A search over the biaxial strain in the (0001) plane for a target minimum direct gap of In2O3 (R-3c)

The question is this. At which biaxial strain in the (0001) plane does the minimum direct gap of In2O3 (R-3c) reach 2.74 eV, within 0.01 eV? Calculations with HSE06@PBE in GPAW will answer it. Before these calculations, all structures were relaxed with PBEsol. Only the settings -2.4, -1.6, -0.8 and 0 % can be computed. Values between them are not available.

The first setting is −2.4 %. It gives 2.77 eV. The value from the first run is too high. That run used the outermost setting, so nothing lies further in that direction. We therefore turn to −1.6 %, and obtain 2.74 eV. This is within the tolerance. No further run is needed.